**Determination of the pressure that yields a prescribed density in AlAs (zinc blende)**

A sequence of runs with PBE+rVV10L in VASP is carried out to identify the pressure at which the density of AlAs (zinc blende) equals 3.62 g/cm³ within 0.02 g/cm³. The settings considered here are restricted to 0, 2, 4 and 8 GPa.

The search is begun at 2 GPa, where 3.72 g/cm³ is found. It is known that pressure raises the density. With the current value too high, the calculation was therefore repeated at 0 GPa, which yielded 3.62 g/cm³. With this value, the target of 3.62 g/cm³ is met within the tolerance, so the search was ended after two runs.